### How the biaxial strain in the (110) plane sets the density of Ni (fcc)

Our aim is a density of 9.340 g/cm³ for Ni (fcc), within 0.009 g/cm³, by choosing the biaxial strain in the (110) plane. We find the right setting through PBEsol calculations done with VASP. Keep in mind that runs are possible at 0, +0.5, +1 and +1.5 % and at no other settings.

We begin at +1 %, which gives 9.279 g/cm³. The result is too low. Physics helps with the next choice here: stretching a crystal usually lowers its density. Following this, we move to +0.5 %, which gives 9.341 g/cm³. Since this falls within the tolerance, the search ends after two runs. Between the runs, a value of exactly 9.340 g/cm³ would be expected at roughly +0.508 %.